### Target lattice parameter a for Ba2FeMoO6 (Fm-3m): search over pressure

This search targets a lattice parameter a of 8.103 Å, within 0.005 Å, for Ba2FeMoO6 (Fm-3m), varying the pressure. All runs use PBE in VASP 6.6.1. Runs can be performed at 0, 1.5, 3, 4.5 and 6 GPa, and at no other setting.

The first run, at 0 GPa, gives 8.131 Å.

It is known that pressure usually shortens the lattice parameters. As the value was too high, the search moved to 1.5 GPa, and the result was 8.102 Å.

The deviation from the target is within the tolerance. The search therefore ends.